### Looking through crystals of three elements to match a required formation energy

This search looked for a crystal among 13 crystals of three elements with a formation energy of -2.3193 eV/atom, within 0.1000 eV/atom. The formation energy was computed one candidate at a time, with SOGGA in VASP 6.6.1.

Before the search began, the mean atomic mass of each candidate was known. It is given below.

```
candidate  structure  mean atomic mass (u)
GaAgTe2        I-42d                   108
BaMo2O6        P-31m                    47
Ru2WMo        P4/mmm                   120
LaLuO3         P-6m2                    72
Hf5TiSi4        P4/m                   105
HfSiO4        I4_1md                    45
Y3AlO6            R3                    39
NbCo6Mo       P4/mmm                    68
NbV5Ni2        P-4m2                    58
Nb2VNi          Ama2                    74
ScHfAl        P4/nmm                    83
WSi3O8          Immm                    33
Mn3Al2Re        Amm2                    67
```

The choice was guided by earlier results for crystals of three elements, in which a higher mean atomic mass was mostly found together with a higher formation energy.

1. I started with GaAgTe2, which gave -0.1888 eV/atom.
2. This was too high, so a crystal with a lower mean atomic mass was chosen next: Mn3Al2Re, whose mean atomic mass was 67 u. It gave -0.2608 eV/atom.
3. The value was too high. The next candidate therefore had a lower mean atomic mass: WSi3O8, with 33 u, which gave -2.3819 eV/atom.

This crystal was therefore the one sought, found after three runs.